Searching crystals that contain bismuth for a target formation energy

The aim is to find, among 12 crystals that contain bismuth, one with a formation energy of −0.2166 eV/atom to within 0.0500 eV/atom. I compute the formation energy for one candidate at a time using PBE in ABINIT 10.8.3. Each candidate's mean atomic mass is known in advance, as listed in the following table.

```
candidate	structure	mean atomic mass (u)
AlGaBiN	Pmm2	79.9
Cs4BiSbCl12	P-3m1	71.5
LiBiO3	C2/c	52.8
GaBiN2	P3m1	76.7
Ga4BiAs3	P-4m2	89.1
K3Bi	Fm-3m	81.6
TiBiO3	cubic perovskite	61.0
Ga4BiP3	P-4m2	72.6
Li2BiAsO6	R3	39.4
BiFeO3	cubic perovskite	62.6
ZrCoBi	half-Heusler	119.7
Li6AgBiO6	R-3m	32.5
```

Among crystals that contain bismuth, a higher mean atomic mass has mostly gone with a higher formation energy in earlier results, and I rely on this to choose among the candidates.

A first calculation for BiFeO3 yields −1.0281 eV/atom. Too low. A crystal with a higher mean atomic mass comes next, namely Ga4BiAs3 at 89.1 u, which gives −0.2205 eV/atom. This crystal matches the target of −0.2166 eV/atom within the tolerance, so it is the one I was looking for. The search took two runs.